### Share of Ce replaced by Zr needed for a given mean nearest-neighbour distance in CeO2 (fluorite)

At which share of Ce replaced by Zr does the mean nearest-neighbour distance of CeO2 (fluorite) reach 2.2472 Å, within 0.0070 Å? Calculations with SevenNet-l3i5 in SevenNet answer this. Runs are possible only at 0, 25, 75 and 100 %.

The search begins with a run at 0 %, which gives 2.3662 Å. The first run sat at the edge of the available settings. Its value came out too high. All remaining candidates lie on one side, and 25 % is next. It yields 2.2929 Å.

Not far enough yet. Continuing in the same direction to 75 % gives 2.2519 Å. This is close enough to the target of 2.2472 Å. The search is complete.